Target: a volume per atom of 10.50 Å³ ± 0.03 Å³ for LaAlO3 (cubic perovskite). Parameter varied: pressure. Method: LDA, Quantum ESPRESSO. No setting other than 0, 3, 6, 9 and 12 GPa can be used in the runs.

Run 1, at 9 GPa, gives 10.12 Å³.
At this stage the result is too low, and pressure lowers the volume per atom. Setting 3 GPa is therefore run next. It gives 10.36 Å³.
On a linear estimate the target lies at about −0.5 GPa. Of the settings available, 0 GPa is nearest. It gives 10.50 Å³.
This is within the tolerance, and the search ends.